The search covers 14 crystals that contain caesium. The goal is a density of 4.875 g/cm³, within 0.100 g/cm³. One by one, candidates get an MS2 calculation in VASP 6.6.1.

For each candidate, the table shows its known mean atomic mass.

| candidate | mean atomic mass (u) |
|---|---|
| CsKAu2 (P4/mmm) | 141 |
| CsCdCl3 (cubic perovskite) | 70 |
| CsCdF3 (cubic perovskite) | 60 |
| CsSnBrCl2 (P4/mmm) | 80 |
| Cs2AgBiBr6 (Fm-3m) | 106 |
| CsSnIBrCl (Pmmm) | 99 |
| Cs2O (R-3m) | 94 |
| CsBr (CsCl type) | 106 |
| CsAu (CsCl type) | 165 |
| CsPbCl3 (cubic perovskite) | 89 |
| Cs2Y2S3O (Pm) | 69 |
| CsCdBr3 (cubic perovskite) | 97 |
| CsCdI3 (cubic perovskite) | 125 |
| Cs2PtGe2 (P-3m1) | 121 |

A rule of thumb guides the next pick. In earlier results for crystals that contain caesium, those with a higher mean atomic mass mostly have a higher density.

1. The search begins with CsKAu2. The calculation gives 6.755 g/cm³.
2. To bring the value down, we need a lower mean atomic mass. CsPbCl3 has 89 u and gives 4.075 g/cm³.
3. The result is below the target. We turn to a crystal with a higher mean atomic mass: Cs2AgBiBr6, at 106 u. Its result is 4.872 g/cm³.

That matches the target of 4.875 g/cm³. The search ends here, after three runs.